Exercise: which of 10 crystals of space group P-4m2 has a band gap of 2.66 eV, within 0.07 eV? The band gap is calculated with r2SCAN in VASP, one candidate at a time.

The table below lists the mean atomic mass of each candidate, known in advance.

\begin{tabular}{lr}
\hline
candidate & mean atomic mass (u) \\
\hline
ZrGeO4 & 37.98 \\
TiGeO4 & 30.75 \\
Zn3Ni3Au2 & 95.77 \\
Co3Ni3PtW & 91.47 \\
Al3InAs2N2 & 46.70 \\
Al3InSb2As2 & 73.64 \\
InAlSb2 & 96.33 \\
Li4AgAuSb2 & 72.02 \\
Pt2IN & 132.77 \\
AlGaIn2N4 & 47.80 \\
\hline
\end{tabular}

For crystals of space group P-4m2, earlier results show that those with a higher mean atomic mass mostly have a smaller band gap, so the choice follows mean atomic mass. First, ZrGeO4. Its band gap comes out as 1.65 eV. The result is below the target, so we move to a lower mean atomic mass and take TiGeO4, at 30.75 u. Result: 2.70 eV. So TiGeO4 is the crystal sought: 2.70 eV, found after two runs.